**In2Ge2O7 (Fd-3m): band gap against pressure**

At what pressure does the band gap of In2Ge2O7 (Fd-3m) equal 1.258 eV to within 0.010 eV? This is determined by revPBE+D3(BJ) calculations in CP2K. Calculations are available only at the following settings: 0, 1.5, 3 and 4.5 GPa.

Starting at 0 GPa, the result is 1.119 eV.

An extreme setting was used first and gave a value below the target. The search is thus confined to the settings on the opposite side, of which 3 GPa is taken next. It yields 1.264 eV.

The deviation from 1.258 eV is within the tolerance. The search is complete after two runs.

Linear interpolation between the runs places the exact value of 1.258 eV at about 2.88 GPa.